### Pressure and the density of MgZnGeSnO6 (R3)

Calculations with rigid-ion Morse in LAMMPS are used to determine the pressure at which MgZnGeSnO6 (R3) has a density of 5.971 g/cm³, within 0.010 g/cm³. Runs can be carried out at 0, 2, 4 and 6 GPa, and at no other settings.

The first run, at 0 GPa, gives 5.931 g/cm³. It is known that pressure raises the density. With the current value too low, the search therefore continues at 2 GPa, where the result is 6.004 g/cm³. The target 5.971 g/cm³ falls between the results for 0 GPa and 2 GPa, which are adjacent settings. Both miss the tolerance. Closest: 2 GPa, at 6.004 g/cm³. A straight line between the two results crosses the target near 1.1 GPa.